## Finding a match for a given volume per atom in crystals of space group P6_3/m

Task: find which of 12 crystals of space group P6_3/m has a volume per atom of 10.030 Å³, within 0.400 Å³. The volume per atom is calculated for one candidate at a time, with MACE-MPA-0 in MACE. The table lists the known mean atomic mass of each candidate.

\begin{tabular}{lr}
\hline
candidate & mean atomic mass (u) \\
\hline
Sr3CrN3 & 51.0 \\
GdH3O3 & 29.8 \\
SiSb2O7 & 38.4 \\
Sr3MnN3 & 51.4 \\
Ga2P3H3O9 & 22.3 \\
SiN2O7 & 16.8 \\
Ge3N4 & 39.1 \\
Sn3N4 & 58.9 \\
Sb3Te4 & 125.1 \\
SiAs2O7 & 29.0 \\
PrH3O3 & 27.4 \\
Si3N4 & 20.0 \\
\hline
\end{tabular}

The choice follows a trend seen in earlier results. For crystals of space group P6_3/m, those with a higher mean atomic mass mostly have a larger volume per atom. Ge3N4 is calculated first and gives 12.665 Å³. Too high. Next is a crystal with a lower mean atomic mass: PrH3O3, at 27.4 u. It gives 10.136 Å³. This crystal fits the target 10.030 Å³. The search ends here, after two runs.